This page tracks a search: what share of In replaced by Al brings the mean nearest-neighbour distance of In2AsP (Pmn2_1) to 2.469 Å, to within 0.010 Å? The calculations use PET-OMat-S in UPET 0.3.1. Only 0, 25, 50, 75 and 100 % are available as settings for the runs.

We begin with 100 %, which gives 2.406 Å. We begin at the edge of the range and get a value that is too low. This leaves one direction open, so we continue with 75 % and obtain 2.427 Å.

A straight line through the last two points meets the target at roughly 25 %. At 25 %, the nearest setting, we get 2.514 Å. A straight line through the last two runs reaches the target at about 51 %. The nearest available setting is 50 %, which gives 2.468 Å. We reach the target with 50 %, which gives 2.468 Å.

The table below lists every run described above, in the order we made them.

| share replaced (%) | mean nearest-neighbour distance (Å) |
|---|---|
| 100 | 2.406 |
| 75 | 2.427 |
| 25 | 2.514 |
| 50 | 2.468 |